Finding the pressure that gives AlInO3 (P6_3/mmc) the desired lattice parameter a

The search described below seeks the pressure at which AlInO3 (P6_3/mmc) has a lattice parameter a of 3.262 Å, within 0.001 Å, with every run done with PET-OMat-S in UPET 0.3.1. Runs are available at 0, 1.5, 3 and 4.5 GPa and at no other settings, which means the setting in question can only be one of these.

At 0 GPa, the first value obtained is 3.287 Å. It is known that pressure usually shortens the lattice parameters. With the current value too high, this pointed the search toward 3 GPa, and the run there gave 3.270 Å. A straight line through the last two runs reaches the target at about 4.4 GPa, so the nearest available setting, 4.5 GPa, is taken next and gives 3.261 Å. That is close enough to 3.262 Å to fall within the tolerance, and no further runs were needed.